I looked for the strain along [1-100] under uniaxial stress at which PbSb2O6 (P-31m) has a minimum direct gap of 2.302 eV, allowing 0.005 eV either way, using PBEsol in VASP 6.6.1. Please keep in mind that the runs are restricted to -0.75, 0, +0.75 and +1.5 %.

The first run, at 0 %, gave 2.315 eV. Since the value was too high and the direction was not yet known, I made a second run at -0.75 %, obtaining 2.341 eV. The last step went the wrong way, so the next run was on the other side, at +1.5 %. It gave 2.258 eV. As the runs at 0 % and +1.5 % lie on either side of the target, the next run was at +0.75 %, between them, giving 2.288 eV. No setting meets the requirement. The target of 2.302 eV lies between the results for 0 % and +0.75 %, which are neighbouring settings, but neither result is within the tolerance. The closer of the two is 0 %, with 2.315 eV. A straight line between the two results reaches 2.302 eV at about +0.36 %.